# Adjusting the biaxial strain in the (100) plane to reach a set minimum direct gap in Bi2TeO6 (Cmce)

The biaxial strain in the (100) plane at which the minimum direct gap of Bi2TeO6 (Cmce) attains 5.763 eV, within 0.007 eV, was located by means of r2SCAN50 calculations in VASP. Prior to these calculations, all structures were relaxed with r2SCAN. Runs are available at -3, -2, -1 and 0 % and at no other settings.

An initial calculation at -3 % returned 5.913 eV. An extreme setting was used for the first run, and its value exceeded the target. The remaining candidates therefore all lay to one side of it. Moving to -1 % gave 5.812 eV. A linear estimate based on the last two runs places the target near 0.0 %. We therefore calculated at 0 %, the closest available setting, and obtained 5.766 eV. The result is within the tolerance, and no further runs were needed. In total the search took three runs.